# Share of As replaced by P as a means of setting the formation energy of CdAs2 (I4_122)

Using the unnamed code at the PBEsol level, we search for the share of As replaced by P at which CdAs2 (I4_122) attains a formation energy of -0.09 eV/atom, to within 0.01 eV/atom. The search is restricted to the discrete settings 0, 25, 50, 75 and 100 %.

A first run is performed at 50 % and gives -0.06 eV/atom. The value so far is above the target. To establish the direction of change, a second run is made at 0 %, returning -0.04 eV/atom. The last step went the wrong way, so 75 %, on the other side, is tried next, returning -0.09 eV/atom. Agreement with -0.09 eV/atom is thus achieved within the tolerance, concluding the search after three runs.